### Tuning the volume per atom of NiPdAs (P-62m) by strain along [11-20] under uniaxial stress

This entry seeks the strain along [11-20] under uniaxial stress at which NiPdAs (P-62m) has a volume per atom of 14.29 Å³. A deviation of 0.01 Å³ is accepted. The runs use PBE in VASP 6.6.1. The permitted settings are 0, +1.2, +2.4 and +3.6 %. Runs at other settings are not possible.

The search starts at 0 %. The value there is 14.17 Å³. It is known that stretching a crystal usually gives it more volume. The value reached so far is too low. The next run therefore uses +1.2 %. Its result is 14.21 Å³. By a linear estimate, the target lies near +3.6 %. The next run uses +3.6 %, which is nearest. It gives 14.28 Å³. This lies within the tolerance, and the search ends.

The runs are summarized below. The rows follow the sequence of calculations.

| strain (%) | volume per atom (Å³) |
|---|---|
| 0 | 14.17 |
| 1.2 | 14.21 |
| 3.6 | 14.28 |